At which shear strain between [110] and [001] does the minimum direct gap of MgO (rock salt) reach 5.603 eV, to within 0.010 eV? Calculations with r2SCAN+D4 in VASP 6.6.1 answer this. Runs are possible only at 0, +1.5, +3 and +4.5 %.

The first run, at 0 %, gives 5.806 eV. Since the first run sat at the edge of the available settings and its value was too high, the remaining settings all lie on one side. Of these, +1.5 % is tried next and gives 5.744 eV.

Drawing a straight line through the last two results puts the target near +4.9 %. At +4.5 %, the nearest available, the value is 5.608 eV. This lies close enough to the target of 5.603 eV, and the search stops after three runs.

The runs so far, listed in the order in which they were carried out.

```
strain (%),minimum direct gap (eV)
0,5.806
1.5,5.744
4.5,5.608
```